Search over biaxial strain in the (0001) plane for a set volume per atom of Ti4TaC5 (R-3m)

Aim: find the biaxial strain in the (0001) plane at which Ti4TaC5 (R-3m) has a volume per atom of 10.025 Å³ (tolerance 0.020 Å³). Method: PBEsol, run in VASP 6.6.1. The available settings are -1.5, -0.75, 0, +0.75 and +1.5 %. No runs are possible between or beyond them.

Starting at +0.75 % gives 10.248 Å³. The result is too high, and stretching a crystal usually gives it more volume. Moved to -0.75 % accordingly, which gives 10.033 Å³. That meets the target of 10.025 Å³ within tolerance. No further runs needed.